### Tuning BaZrAl2O6 (P2_1/c) to a wanted volume per atom by varying the pressure

We want the pressure at which BaZrAl2O6 (P2_1/c) has a volume per atom of 13.86 Å³, give or take 0.06 Å³. The runs below use PET-OMat-S in UPET. The settings available are 0, 2.5, 5 and 10 GPa. No other values can be run.

I started at 0 GPa, which gives 14.04 Å³. At this point the result is too high. The physics helps here: pressure lowers the volume per atom. So 5 GPa is the sensible next step, and it returns 13.46 Å³. From the last two results, a straight line hits the target at roughly 1.6 GPa. The nearest setting, 2.5 GPa, gives 13.74 Å³. Between 0 GPa and 2.5 GPa the result passes through 13.86 Å³, yet both land outside the tolerance. There is no setting in between to try. Of the two, 2.5 GPa comes closer, giving 13.74 Å³. Interpolating linearly, the target would be reached at roughly 1.5 GPa.

The table below lists every run from above in the order it was carried out.

```
pressure (GPa)  volume per atom (Å³)
0                              14.04
5                              13.46
2.5                            13.74
```